We want to know at which biaxial strain in the (110) plane the minimum direct gap of Ba2ZrSnO6 (P4/mmm) comes to 3.215 eV, allowing 0.030 eV either way. PBEsol calculations in FLEUR will tell us. The available runs cover 0, +1.2, +2.4 and +3.6 %, and no other settings.

The first run, at 0 %, gives 3.580 eV. Our first run sat at the end of the range of settings, and its value came out too high. Only settings on one side remain, so we try +1.2 % next, which gives 3.400 eV. Fitting a straight line through the last two runs gives about +2.4 % for the target. The next run is therefore at +2.4 %, the nearest available setting, and gives 3.230 eV. That is close enough to the target of 3.215 eV, and we stop after three runs.